Let's find which of 12 crystals of three elements reaches a volume per atom of 14.06 Å³, within 0.90 Å³. The volume per atom of each candidate comes from LDA in CP2K, one at a time. The mean atomic mass of every candidate is known in advance, so here it is.

```
candidate         mean atomic mass (u)
ScGaN2 (P3m1)                       36
GeSnO3 (Amm2)                       48
Mg3ZnO4 (Pmmm)                      25
SiGe4Sn5 (Cm)                       91
In4Sb3N (P-4m2)                    105
YNi4B (P6/mmm)                      56
MgZnS2 (P-4m2)                      38
B4P3N (P-43m)                       19
Cd4Te3Se (Pm)                      114
In4Sb3As (P-4m2)                   112
BiSbSe3 (R3m)                      114
MgCoO2 (P3m1)                       29
```

So for crystals of three elements, the earlier results suggest a rule: when the mean atomic mass is higher, the volume per atom is mostly larger too. We use that to pick candidates. So we try In4Sb3As first, and the volume per atom is 32.16 Å³. We're over the target, so the next candidate should have a lower mean atomic mass. ScGaN2 has 36 u, and it comes out at 12.50 Å³. Using a straight line through the two latest results, we'd want a mean atomic mass of about 42 u. Among those left, MgZnS2 is nearest at 38 u, and its result is 20.50 Å³. We've now done three runs, and it's worth stepping back. The pattern in the results, together with the search rule, points to a mean atomic mass between 36 u and 38 u. When we check the candidates we haven't run yet, none of them has a value there. So we stop here without a match, and the closest result remains 12.50 Å³ for ScGaN2.